We searched for the shear strain between [001] and [110] that gave Al (fcc) a Fermi velocity of 14.838 ×10⁵ m/s, within 0.010 ×10⁵ m/s. The calculations used PBEsol in ABINIT 10.8.3. The answer had to come from runs at 0, +1.12, +2.25 and +3.38 %. Those were the only settings allowed.

The first run was at +2.25 %. It gave 14.797 ×10⁵ m/s.
The result fell short. We needed a second point, so we ran at +1.12 %. The value was 14.870 ×10⁵ m/s.
+1.12 % and +2.25 % were neighbouring settings. The target of 14.838 ×10⁵ m/s lay between their results. Neither result was within the tolerance. The closer one was +1.12 %, at 14.870 ×10⁵ m/s. A straight line between the two results reached the target at about +1.6 %.